Search over strain along [001] under uniaxial stress for Si3N4 (I-43d), target transverse strain 1.121 % within 0.100 %, using non-SCC DFTB in DFTB+. Only -3, -1.5, +1.5 and +3 % are available as settings.

Beginning at +3 %: -1.078 %. A crystal that is stretched in one direction usually shrinks across it. With the value too low, this points to +1.5 %, which gives -0.539 %.

The last two points, joined by a straight line, give about -3.1 %. Closest available is -3 %, giving 1.091 %. The target of 1.121 % is met within tolerance, so the search stops here.

All runs above are tabulated here in order of execution.

<table>
<tr><th>strain (%)</th><th>transverse strain (%)</th></tr>
<tr><td>3</td><td>-1.078</td></tr>
<tr><td>1.5</td><td>-0.539</td></tr>
<tr><td>-3</td><td>1.091</td></tr>
</table>